Here the aim is to adjust the biaxial strain in the (110) plane until the mean nearest-neighbour distance of MgAg (CsCl type) comes within 0.0004 Å of 2.8380 Å. Each run is a calculation with PBEsol in VASP 6.6.1. It should be kept in mind that runs are possible at 0, +0.8, +1.6 and +2.4 % and at no other settings.

The first run, at +2.4 %, gives 2.8351 Å. With the first run at an end of the range and its result too low, the remaining candidates lie on one side. +1.6 % is run next and gives 2.8380 Å. This is within the tolerance of the target, so the search ends here after two runs.